## Pressure and the mean nearest-neighbour distance of Na9Ga4 (Cmcm)

This section asks one question. What pressure gives Na9Ga4 (Cmcm) a mean nearest-neighbour distance of 2.942 Å, within 0.010 Å? Runs with MACE-MPA-0 in MACE settle it. Only the settings 0, 1, 2 and 3 GPa are available for runs.

The first run, at 1 GPa, gives 2.918 Å. The current result is too low. Because pressure usually brings the atoms closer together, the search turned to 0 GPa, which gave 2.969 Å. The search stops here with no match. The results for 0 GPa and 1 GPa enclose the target of 2.942 Å, but neither is close enough. Of the two, 1 GPa is closer, with 2.918 Å. A linear estimate puts the target at about 0.5 GPa.